The question is at which thickness of a film with (100) faces the mean nearest-neighbour distance of ZrTiO4 (Pmma) reaches 1.936 Å, within 0.002 Å. It is answered by calculations with PBEsol in the unnamed code. At settings other than 3.9, 5.8, 7.8 and 9.7 Å, no runs could be done.

A first run is made at 7.8 Å. It gives 1.919 Å. Being too low, the result calls for a change of setting whose direction is not yet known. The run at 5.8 Å gives 1.914 Å. The step was in the wrong direction. Going to the opposite side, at 9.7 Å, gives 1.937 Å. Since this value satisfies the tolerance, the search terminates after three runs.